Calculations with PBEsol in VASP 6.6.1 are used to answer one question: at which biaxial strain in the (111) plane does CsCl (CsCl type) reach a strain normal to the plane of 0.8 %, within 0.1 %? Only a fixed set of settings can be run: -1, -0.5, +0.5 and +1 %.

A first calculation at +1 % gives −0.7 %. Here the result is too low. Since a crystal that is stretched in a plane usually gets thinner across it, we can tell where to look rather than guess. The next run uses +0.5 %, and it yields −0.4 %. A linear estimate from the last two runs puts the target at about −1.50 %. The closest setting we can use is −1 %, and it gives 0.9 %. That is close enough to 0.8 %, and we can stop here.